# Which of the crystals of space group R3m has the wanted c-axis phonon-limited electron mobility at 300 K

The question was which of these 13 crystals of space group R3m has a c-axis phonon-limited electron mobility at 300 K of 209.16 cm²/(V s), give or take 50.00 cm²/(V s). I ran the candidates one by one with PBEsol in Quantum ESPRESSO. For the mobility, the bands were fitted to HSE06 in VASP, and the electron–phonon couplings come from a GGA in Quantum ESPRESSO.

Earlier calculations give the effective electron mass for each candidate:

<table>
<tr><th>candidate</th><th>electron mass (mₑ)</th></tr>
<tr><td>AlInAs2</td><td>0.036</td></tr>
<tr><td>ScGaN2</td><td>0.222</td></tr>
<tr><td>ScAl2InN4</td><td>0.567</td></tr>
<tr><td>MgZnO2</td><td>0.242</td></tr>
<tr><td>YScN2</td><td>0.901</td></tr>
<tr><td>B2SbAs</td><td>0.302</td></tr>
<tr><td>ScAlIn2N4</td><td>0.378</td></tr>
<tr><td>AlInO3</td><td>0.264</td></tr>
<tr><td>GaAlN2</td><td>0.223</td></tr>
<tr><td>AlInP2</td><td>0.320</td></tr>
<tr><td>Sc2AlInN4</td><td>0.428</td></tr>
<tr><td>Al2GaInN4</td><td>0.183</td></tr>
<tr><td>GaBP2</td><td>0.313</td></tr>
</table>

Earlier results for crystals of space group R3m show that those with a larger effective electron mass mostly have a lower c-axis phonon-limited electron mobility at 300 K. I used that to pick the next candidate.

GaAlN2 came first, with a result of 1319.71 cm²/(V s). Too high. Next was ScAl2InN4, with a larger effective electron mass of 0.567 mₑ. The result was 120.50 cm²/(V s). The result was below the target. So I went to a smaller effective electron mass and chose Sc2AlInN4 (0.428 mₑ). That gave 173.31 cm²/(V s). That matches 209.16 cm²/(V s) within the tolerance. This is the one. It took three runs.